We have 10 crystals that contain zinc. We look for one with a density of 4.4 g/cm³, within 0.1 g/cm³. Each candidate is calculated separately with SevenNet-0, using SevenNet 0.13.0. The table lists the known mean atomic mass of each candidate.

| candidate | mean atomic mass (u) |
|---|---|
| MgZnSn2As4 (I-42m) | 78.35 |
| Zn2Ge2Pb (I4/mmm) | 96.64 |
| Mn2ZnAl4Ni (Pmmm) | 42.73 |
| Zn3Te2Se (P3m1) | 88.39 |
| CaZnFe4O8 (R3m) | 32.63 |
| Ca3ZnCu2O6 (P2/m) | 34.06 |
| Zn6TeSe5 (P3m1) | 76.23 |
| Zn5PbSe6 (P3m1) | 83.99 |
| CaZnSi2O6 (C2/c) | 25.76 |
| ZnAg2GeSe2S2 (Fmm2) | 71.98 |

To choose, we look at earlier results for crystals that contain zinc. There, a higher density mostly goes with a higher mean atomic mass. The search begins with Zn2Ge2Pb, which gives 7.7 g/cm³. The value exceeds the target. Next is CaZnSi2O6, with a lower mean atomic mass, namely 25.76 u. The calculation gives 3.7 g/cm³. A straight line through the last two results puts the target at a mean atomic mass of about 38.16 u. Of the crystals left, Ca3ZnCu2O6 comes nearest, with 34.06 u. It gives 4.7 g/cm³. Draw a straight line through the last two points. It meets the target near a mean atomic mass of 31.57 u. The closest remaining candidate is CaZnFe4O8 (32.63 u). The result is 4.6 g/cm³. After four runs, the search ends without a match for 4.4 g/cm³. The mean atomic mass we need lies between 25.76 u and 32.63 u. This follows from the results and the rule that guided the search. No untried candidate lies in that window. The closest value we found was 4.6 g/cm³, for CaZnFe4O8.